Locating a target transverse strain for GaTlTeSe (Fmmm) by scanning the strain along [100] under uniaxial stress

For GaTlTeSe (Fmmm), the strain along [100] under uniaxial stress giving a transverse strain of 0.5 % within 0.1 % is sought through PBE calculations in GPAW. We considered exclusively the values -2, -1, +1 and +2 %.

We start at +2 % and obtain -0.5 %. The value so far is too low. Since a crystal that is stretched in one direction usually shrinks across it, the next run uses -1 % and gives 0.2 %. From a straight line through the two latest results, the target lies near -2.3 %. We use -2 %, the closest setting, and obtain 0.5 %. Agreement with the target of 0.5 % is within the tolerance, which concludes the search after three runs.

For reference, each run is given below in chronological order.

```
strain (%)  transverse strain (%)
2                            -0.5
-1                            0.2
-2                            0.5
```